Which pressure gives VInSnC (P3m1) the wanted mean nearest-neighbour distance

To find the pressure at which the mean nearest-neighbour distance of VInSnC (P3m1) is 2.131 Å, within 0.001 Å, I ran a series of calculations with MACE-MPA-0 in MACE. I should add that I can only run the calculations at 0, 0.5, 1, 1.5 and 2 GPa and at nothing in between.

At 0 GPa, the first calculation came out at 2.136 Å. The value so far was too high, and since pressure usually brings the atoms closer together, the next setting had to lie on the side that corrects this. I chose 1 GPa, which gave 2.128 Å.

From a linear estimate based on the last two runs, the target should lie near 0.63 GPa, so I went to the nearest available setting, 0.5 GPa, and got 2.132 Å. Since this lies within the tolerance, the search was complete after three runs.

Here are all the runs I just described, in the order I made them:

| pressure (GPa) | mean nearest-neighbour distance (Å) |
|---|---|
| 0 | 2.136 |
| 1 | 2.128 |
| 0.5 | 2.132 |